The question here is which biaxial strain in the (010) plane gives BaTeSe (Fmmm) a band gap of 0.347 eV, within 0.005 eV. We calculate the band gap with PBEsol, using GPAW 26.7.0. The calculations are possible at -1, -0.5, 0, +0.5 and +1 % and at no other setting.

The search starts at 0 %, where the result is 0.319 eV. Because the result is too low and one run gives no direction, we add a run at -0.5 %, which yields 0.345 eV. Since the value is within the tolerance, the search ends.